The biaxial strain in the (001) plane needed for a set volume per atom of CaCdSn2 (P4/mmm)

For CaCdSn2 (P4/mmm), find the biaxial strain in the (001) plane that gives a volume per atom of 26.29 Å³, within 0.05 Å³. Method PBE, program Quantum ESPRESSO. Settings other than -1.2, 0, +1.2 and +2.4 % cannot be run.

Beginning at 0 %: 25.92 Å³. Because stretching a crystal usually gives it more volume and the current value is too low, +2.4 % is tried next. It gives 26.72 Å³.

A straight line through the last two runs reaches the target near +1.1 %. The nearest available setting is +1.2 %, which gives 26.29 Å³. The target of 26.29 Å³ is met within tolerance, so the search stops here.